At which biaxial strain in the (0001) plane does the minimum direct gap of AlGa2N3 (P3m1) reach 4.02 eV, within 0.02 eV? We answer this with B3LYP calculations in VASP 6.6.1. Keep in mind that the structures were not relaxed with the same method: the relaxation was done with PBEsol. Keep in mind that runs are possible only at -1, 0, +1 and +2 %.

The first run, at +2 %, gives 3.85 eV. With the first run at one end of the range giving too low a value, the search can only continue toward the other end. The next step is 0 %, which yields 4.11 eV. A straight line through the last two runs reaches the target at about +0.7 %. The nearest setting available is +1 %, and it gives 4.01 eV. That is within the tolerance, and the search ends here.